Among 12 crystals of space group C2/m, we look for one with a formation energy of −2.2828 eV/atom, to within 0.1000 eV/atom. Candidates are calculated one after another with r2SCAN in the unnamed code. From earlier calculations, the mean nearest-neighbour distance of every candidate is known. The values are:

```
candidate      mean nearest-neighbour distance (Å)
GeSn2Te2Se2                                 2.8770
Ba2PbBiO6                                   2.2854
Ba2Sn3O8                                    2.1432
GeSn2Te4                                    2.9698
Si3GeO8                                     1.7723
Cr5W2                                       2.5013
RbK5F6                                      2.6404
ZnSnO3                                      1.9587
Sr2CaMgCu4Sb4                               2.7810
AlGa2Ag3O6                                  1.9799
TiMo3N4                                     2.1402
Ba2Nb2O7                                    1.9920
```

For crystals of space group C2/m, earlier results indicate that the formation energy is mostly higher where the mean nearest-neighbour distance is larger. The choice of candidates follows this trend.

1. For Sr2CaMgCu4Sb4, the first candidate, the calculated formation energy is −0.6566 eV/atom.
2. Too high. Next is a crystal with a smaller mean nearest-neighbour distance, namely Ba2Sn3O8 (2.1432 Å), which gives −2.2810 eV/atom.

The tolerance is met, and the search ends with this crystal.